Tuning the band gap of LiV4BiO12 (P-1) by pressure

Target: a band gap of 1.206 eV for LiV4BiO12 (P-1), to within 0.020 eV. Variable: pressure. Calculations: PBEsol, VASP. Calculations are available only at 0, 2.5, 5, 7.5 and 10 GPa.

Starting at 0 GPa, the value obtained is 1.509 eV. Run 1 was placed at a boundary setting and returned a value above the target. All remaining candidates lie on one side of it. The next run, at 5 GPa, returned 1.307 eV.

A straight line through the last two results puts the target near 7.5 GPa. At 7.5 GPa, the nearest setting available, the value is 1.245 eV. A straight line through the last two runs reaches the target at about 9.1 GPa. The nearest available setting is 10 GPa, which gives 1.203 eV. This is within the tolerance of the target, and the search ends.

Runs are tabulated below in the sequence in which they were performed.

\begin{tabular}{lr}
\hline
pressure (GPa) & band gap (eV) \\
\hline
0 & 1.509 \\
5 & 1.307 \\
7.5 & 1.245 \\
10 & 1.203 \\
\hline
\end{tabular}